For AlCo (CsCl type), the volume per atom should come to 11.89 Å³, within 0.01 Å³. Calculations with SevenNet-0 in SevenNet determine the strain along [111] under uniaxial stress needed. Calculations are available only at the following settings: 0, +1.5, +3 and +4.5 %.

Starting at 0 %, the run gives 11.64 Å³.

So far the result is too low. It is known that stretching a crystal usually gives it more volume. The search therefore continues with +3 % and obtains 11.80 Å³.

The linear estimate from the last two runs is about +4.7 %. We take +4.5 %, the nearest setting available, and obtain 11.88 Å³.

This lies within the tolerance of the target, so the search ends after three runs.